Search among crystals of space group P6_3/mmc for a given maximum zone-centre phonon frequency without LO shift

The question is which of 9 crystals of space group P6_3/mmc has a maximum zone-centre phonon frequency without LO shift of 847 cm⁻¹, within 20 cm⁻¹. The maximum zone-centre phonon frequency without LO shift is calculated for one candidate at a time with PBEsol in SIESTA 5.4.2. Known in advance, the mean atomic mass of the candidates is shown below.

| candidate | mean atomic mass (u) |
|---|---|
| AlCuO2 | 30.6 |
| GaBiO3 | 65.3 |
| InCuO2 | 52.6 |
| Hf2SN2 | 83.4 |
| LiTaO2 | 55.0 |
| Sn | 118.7 |
| CdAuSn | 142.7 |
| PbTe | 167.4 |
| YCrGe3 | 71.8 |

Earlier results for crystals of space group P6_3/mmc show that those with a higher mean atomic mass mostly have a lower maximum zone-centre phonon frequency without LO shift, and this guides the choice. The search opens with Hf2SN2, which gives 631 cm⁻¹. With the result too low, InCuO2 is chosen for its lower mean atomic mass of 52.6 u. It yields 704 cm⁻¹. The value lies below the target, so the search turns to a lower mean atomic mass and takes AlCuO2, at 30.6 u. This gives 843 cm⁻¹. This crystal is the one the search was looking for, found after three runs.